Which pressure yields a Fermi velocity of 9.830 ×10⁵ m/s (within 0.020 ×10⁵ m/s) for ZrHfN2 (P4/mmm)? We answer with RPBE calculations in Quantum ESPRESSO. Only 0, 3, 6 and 9 GPa are available as settings for the runs.

The first run, at 0 GPa, gives 9.624 ×10⁵ m/s. The first run uses the extreme setting and gives a value that is too low. Only settings on one side remain, so the search moves to 6 GPa, which gives 9.833 ×10⁵ m/s. With this run the target 9.830 ×10⁵ m/s is met within the tolerance. The search is complete after two runs.